Search among 12 crystals that contain carbon for a shear modulus of 192.0 GPa, within 6.0 GPa. Each candidate is calculated separately with PBEsol, using VASP.

Previous calculations provide the volume per atom of all candidates. They are collected in the following table.

| candidate | structure | volume per atom (Å³) |
|---|---|---|
| Zn2Ni6C | Fm-3m | 10.42 |
| ScNbC2 | R-3m | 11.48 |
| ZrV3C4 | Pm-3m | 9.80 |
| HfSi3C4 | Amm2 | 11.67 |
| Si3C5 | P-43m | 9.13 |
| Zr2BC | P4/mmm | 13.47 |
| TiSi3C4 | Amm2 | 10.98 |
| Sc3AlC | Pm-3m | 17.88 |
| Ti3SiC4 | P-43m | 12.26 |
| ZrTa3C4 | Pmmm | 11.34 |
| NbCrC | P3m1 | 11.67 |
| Sc3C2I | P-3m1 | 16.51 |

Earlier results for crystals that contain carbon show that those with a larger volume per atom mostly have a lower shear modulus. This guides the choice of the next candidate.

NbCrC is calculated first and gives 126.3 GPa. To raise the result, Si3C5 is taken next, with a smaller volume per atom of 9.13 Å³. It gives 218.9 GPa. Linear estimate: volume per atom about 9.87 Å³. Nearest remaining candidate: ZrV3C4, 9.80 Å³. Result: 194.5 GPa. The result is within the tolerance, so this is the crystal that was looked for.